Using r2SCAN+D3(BJ) in the unnamed plane-wave code, we calculate the minimum direct gap of 15 crystals that contain boron one at a time until one reaches 0.80 eV, within 0.10 eV. From earlier calculations, each candidate has the following formation energy:

```
candidate         formation energy (eV/atom)
AlB3As4 (Imm2)                          0.43
AlB2N3 (R32)                           -0.90
AlGa2BN4 (Pmm2)                        -0.42
AlGa2BAs4 (Pmm2)                        0.25
B2AsN (Amm2)                            0.07
NbBO4 (I4_1/amd)                       -2.82
B2PN (Amm2)                            -0.27
GaB3AsN3 (Pmm2)                        -0.25
AlGa2BP4 (Pmm2)                         0.11
AlB3N4 (Imm2)                          -0.95
InBPN (P-6m2)                           0.30
GaB2N3 (R32)                           -0.58
InB3N4 (Imm2)                          -0.17
AlB3PN3 (Pmm2)                         -0.63
AuBS2 (I-42d)                          -0.20
```

For crystals that contain boron, earlier results link a higher formation energy to a smaller minimum direct gap in most cases. We let this steer the search.

For GaB3AsN3, our first candidate, the minimum direct gap is 1.16 eV.

Since the value lies above the target, we move to a higher formation energy and take B2AsN, at 0.07 eV/atom. It yields 0.89 eV.

So this is the crystal we want. The search takes two runs in total.